Which biaxial strain in the (001) plane brings the in-plane stress of Si3N4 (I-43d) to -5.34 GPa, within 0.70 GPa? PET-OMAD-S calculations in UPET give the answer. Settings are limited to -2, -1, +1 and +2 %.

First run at -2 %: -6.78 GPa.

Because more stretching needs more tensile stress, a value that is too low points to -1 % as the next setting. It gives -3.36 GPa.

The search ends without a match. Of -2 % and -1 %, whose results enclose the target -5.34 GPa, -2 % is closer with -6.78 GPa, but still outside tolerance. A linear estimate places the target at about -1.6 %.